### Search among crystals that contain aluminium for a prescribed minimum direct gap

The search covers 11 crystals that contain aluminium, with the aim of finding a minimum direct gap of 1.837 eV (tolerance 0.100 eV). Candidates were calculated one after another with G0W0@PBE in VASP. Structural relaxation was carried out beforehand with PBEsol. For all candidates, the mean atomic mass is already known and is given in the following table.

```
candidate,structure,mean atomic mass (u)
Al2GaInN4,P3m1,36.82
GaAlN2,Pmn2_1,31.18
LaAlS3,I-4m2,52.41
Al4C3,R-3m,20.57
AlGa3AsP3,P3m1,50.50
Al2S3,R-3c,30.03
YAlO3,Imma,32.78
AlGaAsP,Pmm2,50.65
MgZrAl2O6,P4/mmm,26.55
Al3Ga2InN6,Cm,34.94
Al2Ga3InP6,P-4m2,46.98
```

Earlier results for crystals that contain aluminium show that those with a higher mean atomic mass mostly have a smaller minimum direct gap. This trend guided the choice of candidates.

The calculation for Al4C3, taken first, yields 2.830 eV. The value lies above the target. MgZrAl2O6, whose mean atomic mass is higher at 26.55 u, was calculated next and gives 4.210 eV. Contrary to the expected trend, the result for MgZrAl2O6 is further from the target. The mean atomic mass is therefore not all that counts. Further candidates were calculated. Since the value exceeds the target, Al2Ga3InP6 was taken next because of its higher mean atomic mass of 46.98 u. The result is 2.018 eV. A straight line through the last two points reaches the target at a mean atomic mass of about 48.67 u. Among the candidates not yet calculated, AlGa3AsP3 (50.50 u) is closest and yields 1.852 eV. The result matches the target of 1.837 eV within the tolerance, so this is the crystal sought.